Al4Cu15 (P4/mmm): locating the biaxial strain in the (001) plane that yields a chosen mean nearest-neighbour distance

The aim is to find the biaxial strain in the (001) plane that brings the mean nearest-neighbour distance of Al4Cu15 (P4/mmm) to 2.4689 Å, within a tolerance of 0.0030 Å. The calculations are carried out with r2SCAN in the unnamed code. Only the settings -3, -2, -1 and 0 % were available for the calculations.

At 0 %, the result was 2.5209 Å.

It is known that stretching a crystal usually moves its atoms apart. As the present value is too high, the search moved to −2 %, which gave 2.4869 Å.

A linear estimate from the last two results places the target near −3.1 %. The run at −3 %, the closest setting available, gave 2.4691 Å.

The target is reached at −3 %, with 2.4691 Å, after three runs.